We search for the biaxial strain in the (0001) plane that brings the phonon-limited hole mobility at 300 K in the strained plane of ZnBeTeSe (R3m) to 419.11 cm²/(V s). The tolerance is 5.00 cm²/(V s). All runs use PBEsol in Quantum ESPRESSO. For the mobility, the bands were fitted to HSE06 in VASP, and the electron–phonon couplings come from a GGA in Quantum ESPRESSO. We can run at -3, -2, -1 and 0 %. No other settings are possible.

We start at 0 %. The result is 316.52 cm²/(V s). The first run at an extreme setting gave a value that was too low. This leaves settings on one side only. We therefore try -2 %. The result is 387.30 cm²/(V s). A straight line through the last two runs reaches the target at about -2.9 %. The nearest available setting is -3 %. It gives 421.42 cm²/(V s). This falls within the tolerance of the target value, 419.11 cm²/(V s). The search ends after three runs.